At which strain along [11-20] under uniaxial stress does WMoTe3S (P3m1) reach a minimum direct gap of 0.793 eV, within 0.008 eV? We answer this with LDA calculations in GPAW 26.7.0. Structural relaxation was done separately, with rev-vdW-DF2. Any run has to use one of -2, -1, 0, +1 and +2 %.

At +1 %, the first result is 0.728 eV.

Since the result falls short and a single run cannot show the direction, we probe +2 %. The result is 0.688 eV.

Linearly, the last two runs point to about -0.6 %. Running at -1 %, the nearest available, yields 0.810 eV.

Next comes 0 %, between -1 % and +1 %, where the target lies. It gives 0.768 eV.

The search ends without a match. Between the neighbouring settings -1 % and 0 % the results bracket 0.793 eV, but both miss the tolerance. -1 % comes closest at 0.810 eV. Interpolating linearly, the target would be reached at about -0.6 %.